GaAlN2 (P3m1): biaxial strain in the (0001) plane required for a given band gap

For GaAlN2 (P3m1), which biaxial strain in the (0001) plane gives a band gap of 3.025 eV within 0.007 eV? Calculations with LDA in GPAW decide. The crystal structures were relaxed beforehand with PBEsol. Restriction: the setting is limited to -1, -0.5, 0, +0.5 and +1 %.

At -0.5 %, the first run gives 3.002 eV. The value is too low. One run does not give the direction, so a second run follows at -1 %: 3.024 eV. This is within the tolerance, and the search ends.